**Screening crystals that contain platinum by minimum direct gap**

The goal here is to find, among 9 crystals that contain platinum, a crystal with a minimum direct gap of 2.02 eV, within 0.07 eV. Each candidate is calculated separately with PBE in FLEUR MaX-R8.1. The crystal structures were relaxed beforehand with PBEsol, a different method from the one used for these calculations. The following table shows the known mean atomic mass of each candidate.

| candidate | mean atomic mass (u) |
|---|---|
| K2Pt (antifluorite) | 91.1 |
| PtPb4O6 (R-3c) | 101.8 |
| HfPtGe (half-Heusler) | 148.7 |
| Cs2PtI6 (Fm-3m) | 135.8 |
| Rb2PtCl4 (P4/mmm) | 72.5 |
| Cs2PtCl4 (P4/mmm) | 86.1 |
| Sr4PtO6 (R-3c) | 58.3 |
| ZrPtGe (half-Heusler) | 119.6 |
| Cs2PtCl6 (Fm-3m) | 74.8 |

We can narrow the search with a trend seen in earlier results for crystals that contain platinum: those with a higher mean atomic mass mostly have a smaller minimum direct gap. A first calculation for ZrPtGe gives 1.89 eV. Too low. The next choice is PtPb4O6, with a lower mean atomic mass of 101.8 u, and it yields 0.38 eV. Here the rule of thumb fails: the result for PtPb4O6 lies further from the target. Other things besides the mean atomic mass matter, and we go on. Since the result is below the target, we look for a lower mean atomic mass. Sr4PtO6, at 58.3 u, gives 2.29 eV. The linear estimate from the last two results is a mean atomic mass of about 64.4 u. The closest remaining candidate is Rb2PtCl4, with 72.5 u, and it yields 2.01 eV. This crystal is the one we were looking for, so the search ends after four runs.